The target here is a density of 9.90 g/cm³ for ZrHf3O8 (P-4m2), accepted within 0.02 g/cm³. Runs at different values of the biaxial strain in the (001) plane are calculated with PBEsol in VASP until one meets it. Only the settings -3, -2, -1 and 0 % can be computed.

Starting at -1 %, the calculation returns 9.76 g/cm³. So far the value is too low. It is known that stretching a crystal usually lowers its density, and this points to -3 % as the next setting. The run there returns 10.06 g/cm³. A straight line through the last two runs reaches the target at about -1.9 %. The nearest available setting is -2 %, which gives 9.91 g/cm³. This result is within the tolerance, so the search ends here.